### Searching films with (11-20) faces for a target electron affinity

To find a crystal with an electron affinity of 4.129 eV within 0.030 eV among 8 films with (11-20) faces, candidates are calculated one after another with SCAN in GPAW. Before these calculations, the geometries were relaxed with PBEsol.

Earlier calculations provide the band gap of all candidates, as summarized below.

| candidate | crystal structure | film | band gap (eV) |
|---|---|---|---|
| GaBAs2(11-20) | R3m | 7.4 Å | 0.842 |
| GaTlAsP(11-20) | R3m | 6.2 Å | 0.548 |
| Si5Sn(11-20) | P3m1 | 5.9 Å, H-capped | 1.718 |
| Al2GaAs2P(11-20) | P3m1 | 7.9 Å | 1.406 |
| Al2GaAsP2(11-20) | P3m1 | 5.9 Å | 0.566 |
| Ga2AsP(11-20) | R3m | 7.8 Å | 1.317 |
| AlBPN(11-20) | R3m | 9.5 Å | 1.354 |
| AlGaSbP(11-20) | P3m1 | 12.3 Å | 0.934 |

Among films with (11-20) faces, a larger band gap mostly goes with a smaller electron affinity, according to earlier results. The search uses this trend to pick the next candidate. For Al2GaAsP2(11-20), the first candidate, the result is 5.107 eV. Since the result exceeds the target, the next choice is Al2GaAs2P(11-20), whose band gap of 1.406 eV is larger. It yields 4.217 eV. The next candidate, Si5Sn(11-20), has a larger band gap of 1.718 eV, chosen because the last result was too high. Its result is 3.311 eV. At this point the search is closed without a result. Its guiding rule and the values obtained so far require band gap between 1.406 eV and 1.718 eV. The untried candidates all lie outside this window. The nearest computed value was Al2GaAs2P(11-20)'s, at 4.217 eV.